Using SIESTA with PBEsol, we look for the biaxial strain in the (11-20) plane at which the mean nearest-neighbour distance of NbCrCN (P3m1) comes to 2.0942 Å, to within 0.0009 Å. Runs are possible only at 0, +1, +2 and +3 %.

A first calculation at 0 % returns 2.0874 Å.
It is known that stretching a crystal usually moves its atoms apart. With the current value too low, that points to +1 %, and the run there gives 2.0922 Å.
Moving further in the same direction, a run at +3 % yields 2.1019 Å.
Results at +1 % and +3 % lie on either side of the target. At +2 %, between them, the value is 2.0969 Å.
No setting meets the tolerance. The neighbouring settings +1 % and +2 % bracket the target of 2.0942 Å, but neither result lies close enough. Closest is +1 %, at 2.0922 Å. A straight line between the two results reaches the target at about +1.4 %.